Finding the biaxial strain in the (0001) plane at which Si2GeSn2 (R3m) reaches a target density

The density of Si2GeSn2 (R3m) depends on the biaxial strain in the (0001) plane. Using LDA in CP2K, we search for the setting that brings it to 4.70 g/cm³, within 0.01 g/cm³. Each run must use one of the following settings: -2, -1, 0, +1 and +2 %.

The first run, at 0 %, gives 4.85 g/cm³. Because the current value is too high and stretching a crystal usually lowers its density, the setting is moved accordingly. The run at +1 % gives 4.77 g/cm³. The last two runs suggest, by a linear estimate, a setting of about +1.9 %. The closest one available is +2 %, and it yields 4.70 g/cm³. This agrees with the target of 4.70 g/cm³ within the tolerance, which concludes the search after three runs.